Among 10 films with (100) faces that contain silicon, one with a surface energy of 1.806 J/m², within 0.050 J/m², is sought. Calculations use PBEsol in GPAW 26.7.0, one candidate per run.

For each candidate, the mean nearest-neighbour distance is available from earlier calculations. The values are as follows.

| candidate | crystal structure | film | mean nearest-neighbour distance (Å) |
|---|---|---|---|
| SiGe2C(100) | Pmn2_1 | 7.7 Å | 2.064 |
| HfSi(100) | Pnma | 6.8 Å | 2.526 |
| SiGeN2O(100) | P2_1 | 4.8 Å | 1.668 |
| NiSi(100) | Pmmn | 7.4 Å | 2.300 |
| SrScSi4(100) | I-4m2 | 8.4 Å | 2.521 |
| NbWSi2Ge2(100) | C2/m | 16.3 Å | 2.614 |
| TiSiO4(100) | Cmmm | 9.4 Å | 1.785 |
| Si5Ge4C(100) | Imm2 | 7.5 Å | 2.186 |
| ZrCuSiP(100) | P4/nmm | 7.1 Å | 2.418 |
| NbSiAs(100) | P4/nmm | 10.4 Å | 2.565 |

In earlier results for films with (100) faces that contain silicon, the mean nearest-neighbour distance and the surface energy mostly rise together. A candidate with a larger mean nearest-neighbour distance is therefore expected to have a higher surface energy. Starting with Si5Ge4C(100), the calculated surface energy is 1.120 J/m². NbSiAs(100) follows, chosen for its larger mean nearest-neighbour distance of 2.565 Å. Result: 2.092 J/m². Estimating linearly, the target corresponds to a mean nearest-neighbour distance of about 2.453 Å. ZrCuSiP(100), at 2.418 Å, is run next and gives 2.015 J/m². To bring the value down, NiSi(100) (mean nearest-neighbour distance 2.300 Å, so smaller) is tried: 1.827 J/m². The target is met within the tolerance, and this crystal ends the search.